# Searching crystals of space group I-4 for a target maximum zone-centre phonon frequency without LO shift

The aim here is to find, among 13 crystals of space group I-4, one with a maximum zone-centre phonon frequency without LO shift of 829 cm⁻¹ to within 20 cm⁻¹. Each candidate gets its own PBEsol calculation in VASP 6.6.1, one after the other. The table below collects the mean nearest-neighbour distance of each candidate, taken from earlier calculations.

| candidate | mean nearest-neighbour distance (Å) |
|---|---|
| YV2AlO8 | 1.80 |
| AlGaAg2Se4 | 2.46 |
| AlGa4As5 | 2.45 |
| LaPS4 | 2.21 |
| HfZnCu2S4 | 2.30 |
| Mg2SiSnN4 | 1.88 |
| LiCdPS4 | 2.17 |
| Tl2CdTe4 | 2.84 |
| AlGaIn2N4 | 1.97 |
| SbPS4 | 2.17 |
| SiSnS4 | 2.18 |
| LiGaHg2Te4 | 2.69 |
| Si4SnC5 | 1.91 |

We lean on earlier results for crystals of space group I-4, in which a larger mean nearest-neighbour distance mostly goes together with a lower maximum zone-centre phonon frequency without LO shift.

The first candidate is AlGa4As5, and it gives 346 cm⁻¹.

The value is too low, so we went for YV2AlO8, which has a smaller mean nearest-neighbour distance of 1.80 Å. It gives 832 cm⁻¹.

With that, we have found the crystal we wanted, and no further candidates need checking.